Target: a width of the top valence band of 2.4 eV within 0.1 eV, among 8 crystals of three elements. Each candidate is calculated in turn with LDA in the unnamed code. Already known for all candidates is the mean atomic mass:

| candidate | mean atomic mass (u) |
|---|---|
| GaCuSe2 (chalcopyrite) | 73 |
| SrTiO3 (cubic perovskite) | 37 |
| CsPbCl3 (cubic perovskite) | 89 |
| CsPbBr3 (cubic perovskite) | 116 |
| ZnSiP2 (chalcopyrite) | 39 |
| BaTiO3 (cubic perovskite) | 47 |
| KTaO3 (cubic perovskite) | 54 |
| ZnGeP2 (chalcopyrite) | 50 |

In earlier results for crystals of three elements, the width of the top valence band is mostly larger where the mean atomic mass is higher. Candidates are chosen accordingly.

For ZnSiP2, the first candidate, the width of the top valence band is 1.4 eV. The result is too low, so GaCuSe2 follows, with a higher mean atomic mass of 73 u. It yields 1.1 eV. Contrary to the rule of thumb, the value for GaCuSe2 departs from the target. Other factors than mean atomic mass matter, and the search goes on. Since the value is too low, the search moves to a higher mean atomic mass: CsPbBr3 (116 u), giving 2.4 eV. With the result inside the tolerance of the target, this crystal is the one sought. The search took three runs.